To identify which of 12 crystals that contain silicon has a minimum direct gap of 1.079 eV within 0.090 eV, we compute the minimum direct gap of individual candidates sequentially with HSE06 in PySCF. Structural relaxation preceded the present calculations and was carried out with r2SCAN.

For every candidate, the mean atomic mass is available beforehand and is summarized in the table.

| candidate | structure | mean atomic mass (u) |
|---|---|---|
| SiGe | P-6m2 | 50.36 |
| SiGe | zinc blende | 50.36 |
| Si2GeSn | R3m | 61.88 |
| Ru4Si3Ge | R3 | 70.15 |
| SiGe3 | P2_1/m | 61.49 |
| Si2Sn | I-4m2 | 58.29 |
| Si3Sn | P-4m2 | 50.74 |
| LiGaSi | half-Heusler | 34.92 |
| LiAlSi | half-Heusler | 20.67 |
| SnSiO4 | Cmmm | 35.13 |
| ZrSiO4 | Cmmm | 30.55 |
| SiGe | Pmna | 50.36 |

For crystals that contain silicon, prior data suggest that the mean atomic mass and the minimum direct gap move in opposite directions: a higher mean atomic mass mostly coincides with a smaller minimum direct gap. This relation is used to guide the search. The search starts with Si2Sn, which gives 0.929 eV. With the result too low, Si3Sn is selected for its lower mean atomic mass (50.74 u). Its calculated value is 1.067 eV. Its result meets the target of 1.079 eV, so this is the crystal that was looked for.